Let us find, among 11 crystals that contain zirconium, one whose longitudinal speed of sound is 7.939 km/s within 0.100 km/s. We calculate the candidates one by one with PBEsol in the unnamed code. For each candidate, the volume per atom is known from earlier calculations and is shown in the table.

| candidate | structure | volume per atom (Å³) |
|---|---|---|
| ZrGePb2O6 | Amm2 | 13.5 |
| Zr2HfN3 | P-3m1 | 11.7 |
| ZrHfN | Pmn2_1 | 15.4 |
| Cs4ZrGeCl12 | R-3m | 30.3 |
| Zr2NbCN2 | I4mm | 11.6 |
| ZrHfN2 | P6_3/mmc | 11.6 |
| Zr3O2 | R-3c | 14.0 |
| ZrCrN2 | P-3m1 | 10.4 |
| ZrHfN2 | R3m | 14.7 |
| ZrAl6W | P4/mmm | 15.9 |
| ZrHfTi2N4 | Pmm2 | 10.5 |

To choose the next candidate, we use a trend from earlier results for crystals that contain zirconium: where the volume per atom is larger, the longitudinal speed of sound is mostly lower.

1. First up is ZrGePb2O6, with a result of 4.373 km/s.
2. Being below the target, the result points to a smaller volume per atom. For ZrCrN2 (volume per atom 10.4 Å³), the calculation gave 7.999 km/s.

This crystal fits the target, and the search is done.